Setting biaxial strain in the (001) plane to reach a chosen mean nearest-neighbour distance in K2Ag2TeSe (P4mm)

At which biaxial strain in the (001) plane does the mean nearest-neighbour distance of K2Ag2TeSe (P4mm) reach 2.990 Å, within 0.001 Å? This is determined here through PBEsol calculations in VASP. The runs were restricted to -1, 0, +1 and +2 %, and no other settings can be evaluated.

A first calculation is made at 0 %, with the result 3.002 Å. At this stage the result is too high. It is known that stretching a crystal usually moves its atoms apart. The search therefore moves to −1 %, where the value is 2.990 Å. The value is sufficiently close to the target of 2.990 Å, and the search is complete after two runs.